The question here is which of 11 sheets that contain tantalum has a work function of 5.461 eV, within 0.040 eV. The work function is calculated one candidate at a time with r2SCAN in GPAW.

The mean nearest-neighbour distance of each candidate is already known from earlier calculations and is listed in the table below.

```json
[
  {"candidate": "TaTeSe", "mean nearest-neighbour distance (Å)": 2.663},
  {"candidate": "TaSnSeS3", "mean nearest-neighbour distance (Å)": 2.489},
  {"candidate": "TaMoTe4", "mean nearest-neighbour distance (Å)": 2.747},
  {"candidate": "TaTe2", "mean nearest-neighbour distance (Å)": 2.801},
  {"candidate": "TaMoSe4", "mean nearest-neighbour distance (Å)": 2.556},
  {"candidate": "TaWSe4", "mean nearest-neighbour distance (Å)": 2.551},
  {"candidate": "HfTaSe2S2", "mean nearest-neighbour distance (Å)": 2.530},
  {"candidate": "HfTaTeSeS2", "mean nearest-neighbour distance (Å)": 2.566},
  {"candidate": "TaW2S6", "mean nearest-neighbour distance (Å)": 2.419},
  {"candidate": "Ta2WS6", "mean nearest-neighbour distance (Å)": 2.432},
  {"candidate": "HfTaTe2S2", "mean nearest-neighbour distance (Å)": 2.600}
]
```

For sheets that contain tantalum, previous calculations suggest that a larger mean nearest-neighbour distance usually goes together with a smaller value of the work function. The search made use of this trend.

The first candidate is TaMoTe4, and its work function comes out as 5.100 eV. The result lies below the target, so TaTeSe is tried next, as its mean nearest-neighbour distance is smaller (2.663 Å). It gives 5.181 eV. Since the result is below the target, a crystal with a smaller mean nearest-neighbour distance is chosen next. This is HfTaTe2S2, whose mean nearest-neighbour distance is 2.600 Å, and it gives 4.681 eV. With HfTaTe2S2, the value moved away from the target instead of closer, which shows that the mean nearest-neighbour distance does not decide everything. The search therefore continues. Since the result is below the target, a crystal with a smaller mean nearest-neighbour distance is chosen next. This is TaW2S6, whose mean nearest-neighbour distance is 2.419 Å, and it gives 5.961 eV. A linear estimate points to a mean nearest-neighbour distance of about 2.490 Å. Among the remaining crystals, TaSnSeS3 is closest (2.489 Å). For it, 5.428 eV is found. This result is close enough to the target of 5.461 eV, so the search ends with this crystal after five runs.